At which pressure does the band gap of GaN (wurtzite) reach 1.84 eV, within 0.02 eV? This is determined by calculations with PBE in FLEUR MaX-R8.1. Runs are possible only at the following settings: 0, 3, 6 and 9 GPa.

At 6 GPa, 1.94 eV is obtained. Too high, but one run does not show which way to go. At 9 GPa, 2.04 eV is obtained. A straight line through the last two runs reaches the target at about 3.0 GPa. The nearest available setting, 3 GPa, gives 1.84 eV. The result lies within the tolerance of the target, so the search was ended after three runs.